### Screening crystals of four elements for a target minimum direct gap

The goal is to find, among 11 crystals of four elements, a crystal with a minimum direct gap of 0.657 eV. A deviation of 0.100 eV is accepted. The minimum direct gap of each candidate is computed separately with PBEsol in Quantum ESPRESSO. The table below gives the formation energy of each candidate, taken from earlier calculations.

```
candidate    structure  formation energy (eV/atom)
AlGa3P3N          Pmm2                     -0.4289
BaCdAsF         P4/nmm                     -1.8693
Ti2SiGeO8         Imm2                     -2.6454
Mg2Cd2Te3Se       Fmm2                     -0.6580
TiZnGaIr         F-43m                     -0.5200
GaInHgTe4         Aem2                     -0.2380
BaCaHf2O6        I-42m                     -3.4423
Zn2BeSe2S         Imm2                     -0.7461
Y2TaNbO8            P2                     -3.3163
NaTa2AgO6           R3                     -2.3712
Sr2ZrSnO6         Pmm2                     -2.8259
```

Within crystals of four elements, the formation energies and minimum direct gaps from earlier results mostly move in opposite directions. A higher formation energy thus points to a smaller minimum direct gap. This guides which candidate is tried next.

The search begins with BaCaHf2O6, which gives a minimum direct gap of 4.202 eV. Too high, so we move to a higher formation energy. The candidate is AlGa3P3N, at -0.4289 eV/atom. The calculation yields 0.595 eV. The tolerance is met by this crystal. The search took two runs in total.